Finding the biaxial strain in the (001) plane that gives W2Mo2SeS7 (Pm) a chosen effective hole mass

Problem: find the biaxial strain in the (001) plane for which the calculated effective hole mass of W2Mo2SeS7 (Pm) lies within 0.01 mₑ of 0.86 mₑ. Method: r2SCAN+D3(BJ), in GPAW. Only the following settings are available for runs: -2.4, -1.6, -0.8 and 0 %.

We begin at −1.6 % and obtain 0.81 mₑ. The first value lies below the target. To learn which way to move, we add a run at 0 %, giving 0.73 mₑ. A straight line through the last two runs reaches the target at about −2.60 %. The nearest available setting is −2.4 %, which gives 0.86 mₑ. Since this is within the tolerance, the search is finished after three runs.